Finding the biaxial strain in the (001) plane at which ZrHf2TiO8 (C2/m) attains a chosen band gap

I sought the biaxial strain in the (001) plane at which the band gap of ZrHf2TiO8 (C2/m) reaches 2.987 eV within 0.006 eV, using r2SCAN calculations in VASP. The crystal structures were relaxed beforehand with PBE. Calculations can be carried out only at the following settings: -2.25, -1.5, -0.75 and 0 %.

The first run, at 0 %, gave 2.877 eV. My first run, at an end of the range of settings, fell short of the target. With every remaining setting on one side of it, I continued with -1.5 % and obtained 2.949 eV. A straight line through the last two runs reaches the target at about -2.29 %. The nearest available setting is -2.25 %, which gave 2.987 eV. The result agrees with the target within the tolerance, and the search was complete after three runs.